Setting the strain along [11-20] under uniaxial stress for a given Fermi velocity of SiTe2 (CdI2 type)

The question is at which strain along [11-20] under uniaxial stress the Fermi velocity of SiTe2 (CdI2 type) reaches 5.060 ×10⁵ m/s, within 0.009 ×10⁵ m/s. It is answered by BEEF-vdW calculations in VASP 6.6.1. No settings other than -2, -1, 0, +1 and +2 % are accessible for the runs.

The search is started at +2 %, where 5.032 ×10⁵ m/s results. Too low a value was returned by the first run, made at an extreme setting. This left settings on a single side, of which 0 % was taken next. It gave 5.137 ×10⁵ m/s. The linear estimate from the last two runs is about +1.5 %. At +1 %, the closest setting available, 5.064 ×10⁵ m/s is obtained. The target of 5.060 ×10⁵ m/s is reached within the tolerance. No further settings were tried.